Screening crystals that contain hafnium by band gap

Among 11 crystals that contain hafnium, I looked for one with a band gap of 3.926 eV, within 0.200 eV. I calculated the band gap with PBEsol in VASP, one candidate at a time. All structures come from an earlier relaxation with PBE, and I used them as they were. For all candidates the mean atomic mass was known beforehand, as listed here.

| candidate | mean atomic mass (u) |
|---|---|
| HfTi2MoSi4 (Pmm2) | 60 |
| ZrHfGe2O8 (Pmmm) | 45 |
| HfTiW2O8 (Pmma) | 60 |
| SrHfO3 (Imma) | 63 |
| Hf2S3O (P2_1) | 78 |
| ZrHfCN (P3m1) | 74 |
| HfSnSe4 (Cmmm) | 102 |
| SrHfAl2O6 (Imm2) | 42 |
| HfNbSi2 (Pmc2_1) | 82 |
| BaSrHfTiO6 (Pmmm) | 55 |
| Hf2Si3GeN8 (Cm) | 45 |

Earlier results show that, among crystals that contain hafnium, a higher mean atomic mass mostly goes with a smaller band gap. This guided which candidate I tried next.

I started with HfTiW2O8, whose band gap came out as 0.000 eV. That is too low, so I moved to a crystal with a lower mean atomic mass: SrHfAl2O6, at 42 u. It gave 3.952 eV. With this result within the tolerance, the search is over after two runs, and this is the crystal I was after.